## FeSi (P2_13): mean nearest-neighbour distance controlled by pressure

The aim was to find the pressure for which the mean nearest-neighbour distance of FeSi (P2_13) equals 2.2599 Å within 0.0007 Å. All runs used PBEsol in VASP 6.6.1. Calculations are available only at the following settings: 0, 1.5, 3, 4.5 and 6 GPa.

At 1.5 GPa, the calculation gives 2.2569 Å. Because pressure usually brings the atoms closer together, a value that is too low indicates on which side the target lies. The next run was therefore made at 0 GPa and yielded 2.2604 Å. The result is within the tolerance, so no further runs were required. The exact target of 2.2599 Å corresponds, by interpolation between the runs, to about 0.21 GPa.